The aim is to find, among 12 crystals of space group P1 that contain oxygen, one whose effective electron mass equals 0.31 mₑ within 0.01 mₑ. Candidates are calculated one at a time with mBJ, using VASP 6.6.1. Structural relaxation had been carried out with r2SCAN before the present calculations.

For each candidate, the band gap from earlier calculations is given below.

```json
[
  {"candidate": "MgZn2CdO4", "band gap (eV)": 2.662},
  {"candidate": "MgZnCd2O4", "band gap (eV)": 2.244},
  {"candidate": "MgZn3Cd2O6", "band gap (eV)": 2.255},
  {"candidate": "Si3CO8", "band gap (eV)": 9.158},
  {"candidate": "LuYSiGeO7", "band gap (eV)": 6.745},
  {"candidate": "Na4MgZnSi2O8", "band gap (eV)": 6.420},
  {"candidate": "MgZn3Cd4O8", "band gap (eV)": 1.917},
  {"candidate": "MgZnCdO3", "band gap (eV)": 2.789},
  {"candidate": "Zn3CdSi2Ge2O12", "band gap (eV)": 4.236},
  {"candidate": "ScAlGa2In4O12", "band gap (eV)": 3.506},
  {"candidate": "CaMgGe4O10", "band gap (eV)": 4.689},
  {"candidate": "ZnCd3Si2Ge2O12", "band gap (eV)": 3.787}
]
```

Earlier results for crystals of space group P1 that contain oxygen show that those with a larger band gap mostly have a larger effective electron mass. This guides the choice of candidates.

1. For Si3CO8, the first candidate, the effective electron mass comes out as 0.73 mₑ.
2. Being above the target, the result calls for a smaller band gap. The next candidate, MgZn3Cd4O8 at 1.917 eV, gives 0.31 mₑ.

This matches the target of 0.31 mₑ, so the search ends with this crystal.